Setting the mean nearest-neighbour distance of C (diamond) through the biaxial strain in the (001) plane

You want to know what biaxial strain in the (001) plane brings the mean nearest-neighbour distance of C (diamond) to 1.5396 Å, give or take 0.0020 Å. I find out with PET-MAD-S 1.6 in UPET 0.3.1. Keep in mind that the setup allows 0, +1.2, +2.4 and +3.6 % and nothing else.

At +2.4 %, the first run comes out at 1.5615 Å.

So far the value comes out too high. I choose +1.2 % next because stretching a crystal usually moves its atoms apart, and it gives 1.5506 Å.

Drawing a straight line through the last two results, I expect the target near 0.0 %. I run the nearest available setting, 0 %, and get 1.5399 Å.

This meets the target 1.5396 Å within the tolerance, so no further runs are needed.